The goal is a crystal with a volume per atom of 24.20 Å³, within 0.90 Å³. The candidates are 11 crystals of two elements. We compute them one after another with rVV10 in the unnamed code.

We list the candidates together with their known mean atomic masses.

```
candidate,structure,mean atomic mass (u)
Sn2S3,Pnma,67
CdI2,P6_3mc,122
CO2,Pnma,15
TlF,rock salt,112
TiS2,R-3m,37
SbS2,C2/m,62
TiCu,NiAs type,56
H8C13,P-1,8
PtSe2,CdI2 type,118
PdSe2,CdI2 type,88
PbI2,P3m1,154
```

Previous results on crystals of two elements indicate that the volume per atom is mostly larger where the mean atomic mass is higher. The search relies on this trend.

1. Our first candidate, CO2, yields 14.04 Å³.
2. The value lies below the target, so we move to a higher mean atomic mass. SbS2 has 62 u and gives 24.32 Å³.

The search is complete after two runs, as this crystal meets the target within the tolerance.